Among 9 crystals that contain magnesium, one was sought with a formation energy of −0.91 eV/atom, within 0.10 eV/atom. The PBEsol calculations, run in VASP 6.6.1, took one candidate at a time.

The volume per atom of the candidates had been calculated before, and the values appear in the table below.

| candidate | structure | volume per atom (Å³) |
|---|---|---|
| Mg3Zn2CdS6 | C2 | 21.72 |
| Mg2ZrTiO6 | I4/m | 11.31 |
| MgZnCd2Se2S2 | P3m1 | 24.48 |
| Mg7ZnO8 | Cmmm | 9.38 |
| Mg5ZnHg4Te6S4 | Pm | 29.22 |
| Mg2Zn4GaIn3O12 | Pm | 12.38 |
| MgTl | CsCl type | 23.73 |
| MgZnAgGe | F-43m | 17.34 |
| Mg6SiO8 | P6_3mc | 13.86 |

For crystals that contain magnesium, earlier results suggested that a larger volume per atom usually meant a higher formation energy, so the search followed that lead. First came Mg6SiO8, and its formation energy turned out to be −2.21 eV/atom. Too low, and the search moved to a larger volume per atom, choosing Mg3Zn2CdS6 (21.72 Å³), which gave −1.07 eV/atom. A straight line through the last two results put the target at a volume per atom of about 22.82 Å³. Of the remaining candidates, MgTl came nearest, with 23.73 Å³, and it gave −0.09 eV/atom. Here the trail went cold. The wanted crystal, going by the results and the rule that had shaped the search, needed a volume per atom between 21.72 Å³ and 23.73 Å³. Every candidate still waiting to be tried fell outside those bounds. Of all the crystals computed, Mg3Zn2CdS6's value of −1.07 eV/atom had been the closest.